### The density of SnO (P4/nmm) as a function of biaxial strain in the (001) plane: locating the target

This part of the work searches over biaxial strain in the (001) plane for SnO (P4/nmm) until its density matches 6.34 g/cm³ to within 0.02 g/cm³, using PBE+D3 calculations in CP2K 2026.2. The available settings are -3.6, -2.4, -1.2 and 0 %, and nothing in between can be run.

We started at 0 % and got 6.08 g/cm³. So far the result is too low. Since stretching a crystal usually lowers its density, we moved to -1.2 % next, and that gave 6.18 g/cm³. A straight line through the last two runs reaches the target at about -3.1 %. The nearest setting we can use is -3.6 %, which gives 6.41 g/cm³. Following a straight line through the last two runs, the target should be near -2.9 %. At -2.4 %, the nearest setting available, we get 6.29 g/cm³. We have run out of settings to try. -3.6 % and -2.4 % sit next to each other and their results straddle 6.34 g/cm³, but neither is close enough. The better of the two is -2.4 %, giving 6.29 g/cm³. A linear estimate places the target near -2.9 %.